I want the pressure at which HgSe (zinc blende) has a density of 7.997 g/cm³, to within 0.060 g/cm³. To find it, I run r2SCAN calculations in VASP. The settings available to me are 0, 2, 4, 6 and 8 GPa, and nothing in between.

The first run, at 0 GPa, gives 7.818 g/cm³. So far the value is too low. From physics, pressure raises the density. I therefore continue with 2 GPa, and the result is 8.109 g/cm³. Since 0 GPa and 2 GPa are adjacent settings whose results straddle the target of 7.997 g/cm³, and both fall outside the tolerance, no setting succeeds. I report 2 GPa as the closest, with 8.109 g/cm³, and an interpolated estimate of about 1.2 GPa.